Adjusting strain along [1-100] under uniaxial stress to reach a target volume per atom in Li2ZnCdP2 (R3m)

At which strain along [1-100] under uniaxial stress does the volume per atom of Li2ZnCdP2 (R3m) reach 17.240 Å³, within 0.020 Å³? Calculations with PBE in VASP answer the question. Calculations are available only at -4.5, -3, -1.5 and 0 %.

The calculation at 0 %, the first in the series, gives 17.537 Å³. So far the value is too high. It is known that stretching a crystal usually gives it more volume, and this points to -1.5 % as the next setting. The calculation there gives 17.382 Å³. A linear estimate from the two latest runs gives about -2.9 %. Running at -3 %, the closest available setting, yields 17.230 Å³. The result is within the tolerance, and with that the search is complete after three runs.